### A target volume per atom among crystals of space group P-4m2

Among 9 crystals of space group P-4m2, we looked for one with a volume per atom of 33.54 Å³, allowing 0.40 Å³, and evaluated the candidates one by one with MS2 in VASP. We already had the mean atomic mass of each candidate, listed here.

| candidate | mean atomic mass (u) |
|---|---|
| GaAlSb2 | 85.1 |
| InAlSb2 | 96.3 |
| InBP2 | 46.9 |
| GaAlAs2 | 61.6 |
| CdPbSe2 | 119.4 |
| CdZnS2 | 60.5 |
| In2SbP | 95.6 |
| Si3Sn | 50.7 |
| Mg2SeS | 39.9 |

Earlier results for crystals of space group P-4m2 show that those with a higher mean atomic mass mostly have a larger volume per atom, which guides the choice among these candidates.

A first calculation for Mg2SeS yields a volume per atom of 24.26 Å³.

The result is under the target, so the next choice was In2SbP, with its higher mean atomic mass of 95.6 u. It gives 29.92 Å³.

The value is below the target, and the next candidate therefore has a higher mean atomic mass. For CdPbSe2, with 119.4 u, the result is 33.81 Å³.

With this the target of 33.54 Å³ is met within the tolerance, and this crystal is the answer.